TiCoSb (half-Heusler): pressure required for a given minimum direct gap

This search determined the pressure at which the minimum direct gap of TiCoSb (half-Heusler) equalled 1.82 eV within 0.01 eV, using PBEsol in Elk. Structural relaxation had been carried out earlier with a different method, r2SCAN. The runs were restricted to the following settings: 0, 2, 4 and 6 GPa.

The search began at 0 GPa, where the calculation gave 1.77 eV.

The first run, at an extreme setting, had fallen short of the target. With only one direction open, 4 GPa came next. Its result was 1.82 eV. This lay within the tolerance, and no further settings were tried.